Here the task is to find which pressure gives Ta2Nb2VN5 (Imm2) a lattice parameter c of 15.3988 Å, within 0.0040 Å, and PBEsol calculations in VASP 6.6.1 do the work. What we have to work with is a fixed set of settings, namely 0, 2, 4 and 6 GPa.

The first run is at 0 GPa, and it comes out at 15.4878 Å. What we have so far is too high. Physics helps here: pressure usually shortens the lattice parameters. Following that, the next setting is 4 GPa, and it gives 15.4233 Å. From the last two runs, a straight line suggests about 5.5 GPa. So 6 GPa is next, being the nearest we have, and it comes out at 15.3989 Å. That is within the tolerance of the target, so the search stops here.